# The maximum zone-centre phonon frequency without LO shift of crystals that contain germanium and the selection of a candidate

The question was which of 11 crystals that contain germanium had a maximum zone-centre phonon frequency without LO shift of 822.6 cm⁻¹, within 30.0 cm⁻¹. The maximum zone-centre phonon frequency without LO shift was calculated with PET-OMat-S in UPET, one candidate at a time. The mean nearest-neighbour distance of each candidate was known from earlier calculations and is listed in the following table.

```
candidate     structure  mean nearest-neighbour distance (Å)
GeO2             P6_222                                 1.75
TaW3Si7Ge            Cm                                 2.63
GeSn2N4          P2_1/m                                 1.94
ScGeSnSb3Te8         Pm                                 2.92
FePtSiGe           P2_1                                 2.35
Si4Ge5Sn          I-4m2                                 2.46
CsNaGeAs2          Ima2                                 2.79
NiPd2RuGe2        P-4m2                                 2.45
Si6GeC7           I-4m2                                 1.90
Hf2GeN4          P2_1/m                                 1.96
Si3Ge5Sn3C         P3m1                                 2.40
```

Earlier results for crystals that contain germanium had shown that those with a larger mean nearest-neighbour distance mostly had a lower maximum zone-centre phonon frequency without LO shift, and this guided the choice.

The first crystal calculated was Si6GeC7. Its maximum zone-centre phonon frequency without LO shift came out at 916.6 cm⁻¹. The value lay above the target. The next candidate therefore had a larger mean nearest-neighbour distance: Hf2GeN4, with 1.96 Å, which gave 848.5 cm⁻¹. This result met the target of 822.6 cm⁻¹ within the tolerance, so the crystal sought had been identified after two runs.